**Finding the right biaxial strain in the (010) plane for a target mean nearest-neighbour distance of Zn3PbTe2Se2 (Cm)**

The question here: at what biaxial strain in the (010) plane does the mean nearest-neighbour distance of Zn3PbTe2Se2 (Cm) reach 2.615 Å, within 0.002 Å? We answer it with PBE+D3 calculations in SIESTA. Keep in mind that the runs are limited to -2.4, -1.2, 0, +1.2 and +2.4 %.

Our first calculation is at −1.2 %, and it gives 2.594 Å. So far the result is too low. We know that stretching a crystal usually moves its atoms apart. That points us to 0 %, and this run gives 2.602 Å. Going by a straight line through the two latest runs, the target sits at about +2.0 %. We run at +2.4 % and obtain 2.619 Å. The target now lies between the results at 0 % and +2.4 %, so we try +1.2 %, which lies in between. It gives 2.609 Å. There is no setting that meets the target. It lies between the results for +1.2 % and +2.4 %, and neither is close enough. We keep +2.4 % as the closest, with 2.619 Å, and note that a linear interpolation gives about +1.9 % for 2.615 Å.